**Searching crystals that contain platinum for a given mean nearest-neighbour distance**

One at a time, 12 crystals that contain platinum are calculated with PBE in VASP until one has a mean nearest-neighbour distance of 2.7200 Å, within 0.0200 Å. Below are the candidates and their already known mean atomic mass.

| candidate | mean atomic mass (u) |
|---|---|
| PdPt3Si4 (I4mm) | 100.5 |
| TiPt2SnS8 (C2/m) | 67.8 |
| TiAl3Pt2 (P-3m1) | 86.5 |
| MnPdPtRu (Pmmm) | 114.4 |
| TiPt (P4/mmm) | 121.5 |
| LaInPtSi2 (Pmm2) | 101.0 |
| PdPt3Bi8 (R-3) | 197.0 |
| MnInPt (P6_3/mmc) | 121.6 |
| Lu3InPt3Sn2 (Amm2) | 162.5 |
| CoPtSiGe (Pmc2_1) | 88.7 |
| CoNi3Pt8 (Pm-3m) | 149.6 |
| TaPtGe (P4/nmm) | 149.6 |

Among crystals that contain platinum, a higher mean atomic mass has mostly gone with a larger mean nearest-neighbour distance in earlier results. The search uses this as a guide, within crystals that contain platinum. PdPt3Si4 is calculated first and gives 2.4444 Å. Below the target, so the search moves to a higher mean atomic mass. Lu3InPt3Sn2, with 162.5 u, gives 2.8580 Å. Since the value is too high, MnInPt is chosen for its lower mean atomic mass of 121.6 u. Its result is 2.7264 Å. That result meets the target of 2.7200 Å, and the search stops after three runs.